## Screening of crystals of four elements for a target formation energy

To identify a crystal with a formation energy of −1.7899 eV/atom (tolerance 0.1000 eV/atom) among 14 crystals of four elements, PBEsol calculations were run in SIESTA for one candidate at a time.

The following table gives the mean atomic mass of each candidate, which was available beforehand.

```
candidate    structure  mean atomic mass (u)
K2Na4MnCl8      I4/mmm                  33.9
AlIn2As2N         P3m1                  70.1
Cs2NaGaCl6      P4/mmm                  57.1
LiNbNCl          P-6m2                  37.3
Ca2In2SbAs        P4mm                  84.4
HgSn2Pb3Te6       C2/m                 152.1
Sr2VFeO6        P4/mmm                  37.8
Li4La4Si5Ge         Cm                  56.9
MnFe5Co2Pd2       Amm2                  66.5
ScNbPb2O6         Amm2                  64.8
AlIn5B2P8           Pm                  54.4
Ba2YNbO6         Fm-3m                  55.2
YScIn2N4         I-4m2                  52.4
HfTa3WC5          Imm2                  96.5
```

Among crystals of four elements, earlier results showed that the formation energy was mostly higher where the mean atomic mass was higher, and candidates were chosen accordingly. Starting with YScIn2N4, we obtained −1.1018 eV/atom. Since the value exceeded the target, the next candidate had a lower mean atomic mass. This was K2Na4MnCl8 (33.9 u), which gave −1.8525 eV/atom. This crystal met the requirement, and the search ended after two runs.